**Search over biaxial strain in the (111) plane for a wanted density of PbS (rock salt)**

Calculations with LDA in VASP 6.6.1 determine the biaxial strain in the (111) plane that brings the density of PbS (rock salt) to 8.076 g/cm³ within 0.010 g/cm³. The available settings are limited to -2, -1, 0, +1 and +2 %.

Run 1 at 0 %: 7.931 g/cm³.

As stretching a crystal usually lowers its density, a value that is too low points to −2 %. That run gives 8.081 g/cm³.

The search is complete after two runs, as this result lies within tolerance.

Interpolation between runs puts exactly 8.076 g/cm³ at about −1.93 %.